What strain along [010] under uniaxial stress gives Pb3O4 (Pbam) a mean nearest-neighbour distance of 2.2384 Å, within 0.0006 Å? r2SCAN calculations in the unnamed code provide the answer. Calculations are available only at 0, +1.5, +3 and +4.5 %.

The search starts at 0 %, which gives 2.2265 Å. +3 % comes next and gives 2.2348 Å. It was chosen because the value so far is too low and stretching a crystal usually moves its atoms apart.

A straight line through the last two runs reaches the target at about +4.3 %. The nearest available setting, +4.5 %, gives 2.2388 Å. The search therefore ends, since the result is within the tolerance.